# Biaxial strain in the (001) plane as a means to set the volume per atom of Mg10GaTl (C2)

Using VASP with LAK, we search for the biaxial strain in the (001) plane that brings the volume per atom of Mg10GaTl (C2) to 21.655 Å³ within 0.040 Å³. The accessible settings are restricted to -4.5, -3, -1.5 and 0 %.

A first calculation at 0 % yields 22.014 Å³.

The result so far is too high. Given that stretching a crystal usually gives it more volume, -3 % is run next and yields 21.323 Å³.

From a straight line through the last two points, the target lies near -1.6 %. The run at -1.5 %, closest to it, yields 21.638 Å³.

The result lies within tolerance, so the search stops after three runs.